The question is at which pressure the lattice parameter a of KIn9Co2 (P6/mmm) reaches 8.821 Å, within 0.005 Å. I answer it with PBE calculations in the unnamed code. I can run the calculations only at the following settings: 0, 0.5, 1 and 2 GPa.

Run 1 is at 2 GPa. It gives 8.771 Å.

The last run left the value too low. Given that pressure usually shortens the lattice parameters, the next setting should be 1 GPa. With it I get 8.819 Å. With this the target is met, and I close the search after two runs.